## Which of the crystals that contain magnesium has the wanted formation energy

PBE calculations in CP2K are used to find, among 11 crystals that contain magnesium, one with a formation energy of −0.2870 eV/atom. A result within 0.0500 eV/atom counts as a match. Candidates are calculated one by one.

For each candidate, the mean nearest-neighbour distance is known from earlier calculations. The values follow.

```
candidate           mean nearest-neighbour distance (Å)
MgCdO2 (P4/mmm)                                   2.302
Ca2MgGe2Pb (I-4)                                  3.039
MgZn2Cd2Te5 (C2/m)                                2.915
Mg5ZnSe6 (Cmmm)                                   2.731
MgCdPb2O6 (R3)                                    2.177
MgCdSe2O8 (C2/m)                                  1.766
MgPbS2 (R3m)                                      2.625
MgCd2SnS4 (Pmm2)                                  2.559
MgPb2Se2S (P-3m1)                                 2.918
MgSiO3 (C2/c)                                     1.713
RbMgScN2 (P-4m2)                                  2.352
```

For crystals that contain magnesium, the mean nearest-neighbour distance and the formation energy mostly rise together. Earlier results show this. The choice of the next candidate follows it. The first candidate is RbMgScN2. Its formation energy comes out at −0.7698 eV/atom. The value falls short. Moving to a larger mean nearest-neighbour distance, the next candidate is Mg5ZnSe6 (2.731 Å). It gives −1.0773 eV/atom. The result for Mg5ZnSe6 moved away from the target, against the rule of thumb. The mean nearest-neighbour distance is not all that counts. Being below the target, the result points to a larger mean nearest-neighbour distance. For Ca2MgGe2Pb (mean nearest-neighbour distance 3.039 Å), the calculation gave −0.2875 eV/atom. This crystal is the match. The search took three runs.